The question addressed here is at which biaxial strain in the (0001) plane the mean nearest-neighbour distance of Ga3InSbN3 (P3m1) equals 2.0730 Å to within 0.0008 Å. Calculations with rev-vdW-DF2 in VASP 6.6.1 are used to answer it. The available runs are restricted to the settings -1.5, -1, -0.5 and 0 %.

Starting at 0 %, the calculation returns 2.0891 Å. The last value was too high. Because stretching a crystal usually moves its atoms apart, the search continued at −1 %, where the value is 2.0785 Å. From the last two runs, a linear estimate puts the target at approximately −1.52 %. The next run is therefore at −1.5 %, the nearest setting available, and gives 2.0734 Å. This meets the target: at −1.5 %, the result is 2.0734 Å.